The question is which of 8 crystals that contain cadmium has a bulk modulus of 49 GPa, within 1 GPa. We calculate the bulk modulus for one candidate at a time, with PBE in VASP. Earlier calculations already give the formation energy for every candidate. These values are collected in the following table.

| candidate | formation energy (eV/atom) |
|---|---|
| BeCd2HgSe4 (Pm) | -0.51 |
| Zn3CdSe2S2 (Pm) | -0.68 |
| Cd4P6ICl (C2) | -0.32 |
| ZnCd3Te4 (P3m1) | -0.44 |
| Cd2Sn3O8 (C2/m) | -1.46 |
| Zn2CdTe3 (P3m1) | -0.45 |
| Ba3CdO4 (Pm-3m) | -2.01 |
| Cd2Hg2SeS3 (P3m1) | -0.37 |

Among crystals that contain cadmium, a higher formation energy mostly goes with a lower bulk modulus, as earlier results show. We use this to choose which candidate to calculate.

1. Run 1: Cd4P6ICl, which gives 43 GPa.
2. The result is below the target. We therefore choose a candidate with a lower formation energy, namely BeCd2HgSe4 (-0.51 eV/atom), and obtain 49 GPa.

BeCd2HgSe4 meets the target of 49 GPa with 49 GPa. The search took two runs.